Lattice parameter a of Sn2SeS (single layer) as a function of share of Sn replaced by Pb

The aim is to find the share of Sn replaced by Pb at which Sn2SeS (single layer) has a lattice parameter a of 4.250 Å to within 0.006 Å. Each run is a PBEsol calculation in GPAW. The accessible settings are limited to 0, 25, 50, 75 and 100 %.

At 25 %, the first calculation yields 4.147 Å. The value is too low, but a single point gives no direction. At 75 % the result is 4.235 Å.

The last step went the right way but not far enough. Going further, to 100 %, gives 4.249 Å. That matches the target of 4.250 Å within the tolerance, and the search stops here.